Using PBEsol in VASP, we look for the pressure at which the band gap of KLaHfTiO6 (F-43m) equals 2.446 eV to within 0.004 eV. Keep in mind that calculations are available only at 0, 2, 4, 6 and 8 GPa, so the answer has to be one of these settings.

We start at 2 GPa and obtain 2.384 eV.

The value is below the target. With only one point we cannot yet tell the direction, so we try 4 GPa, which gives 2.406 eV.

Fitting a straight line to the last two results suggests 7.6 GPa. Rounding to the nearest available setting, we run 8 GPa and get 2.447 eV.

That is within the tolerance, which ends the search after three runs.

The following table gathers every run from the steps above, in the order they were made.

\begin{tabular}{lr}
\hline
pressure (GPa) & band gap (eV) \\
\hline
2 & 2.384 \\
4 & 2.406 \\
8 & 2.447 \\
\hline
\end{tabular}